Finding the share of Cr replaced by Pt that gives CrSe2 (single layer) the wanted maximum atomic spin moment

This section looks for the share of Cr replaced by Pt that brings the maximum atomic spin moment of CrSe2 (single layer) to 2.37 μB within 0.01 μB. Each run is a PBE calculation in the unnamed code. Calculations are limited to this set: 0, 25, 50 and 75 %.

At 50 %, our first calculation gives 2.53 μB. The value is above the target, but from a single run we cannot tell the direction. A second run at 0 % gives 2.37 μB. The result lies within the tolerance, which completes the search.